This part of the data set asks at which strain along [001] under uniaxial stress the uniaxial stress of AlGaIn2Sb2As2 (Cm) reaches 0.55 GPa, within 0.10 GPa. The answer comes from calculations with PET-OMat-S+D3(BJ) in UPET 0.3.1. The settings covered by the runs are -1.6, -0.8, +0.8 and +1.6 %. No other settings can be checked with this data.

The first setting tried is −1.6 %, and the result is −1.12 GPa. So far the value is too low. It is known that more stretching needs more tensile stress. This points to −0.8 % as the next setting, and the run there gives −0.57 GPa. From a straight line through the last two points, the target lies at about +0.83 %. The run at +0.8 %, which is closest to that, gives 0.53 GPa. Since this falls within the tolerance, the search is complete.

The following table gives each of these runs in turn, in the same order as they were carried out.

```
strain (%)  uniaxial stress (GPa)
−1.6                        −1.12
−0.8                        −0.57
0.8                          0.53
```